This section determines, by PBEsol calculations in CP2K, the share of Al replaced by Ge for which the lattice parameter c of AlAgS2 (P3m1) is 6.817 Å, within 0.001 Å. Runs are restricted to the settings 0, 5.56, 11.11 and 25 %.

The search begins at 11.11 %, where the result is 6.806 Å. The value lies below the target. To establish the direction, a second run is made at 25 %, with the result 6.800 Å.

The last step went the wrong way, so the next run is made on the other side, at 5.56 %. It gives 6.810 Å. The direction was correct, though the step was too small. At 0 %, further along, the result is 6.817 Å. This result lies within the tolerance, and the search ended.